# Control of the band gap of MoS2 (R3m) by number of layers

We determine, with LDA (VWN) in FLEUR, the number of layers at which MoS2 (R3m) attains a band gap of 1.77 eV to within 0.05 eV. All crystal structures had been relaxed with PBE+D3(BJ) prior to these calculations. The accessible settings are restricted to 1, 2, 3 and 4 layers.

The run at 4 layers returns 0.80 eV.
Since the first run used an end setting and fell short, the remaining candidates lie on one side only. The next run, at 2 layers, gives 1.14 eV.
The last step did not go far enough. The next run, at 1 layer, gives 1.78 eV.
This satisfies the tolerance, and the search is complete after three runs.

Below, each run is listed in the order in which it was made.

| layers | band gap (eV) |
|---|---|
| 4 | 0.80 |
| 2 | 1.14 |
| 1 | 1.78 |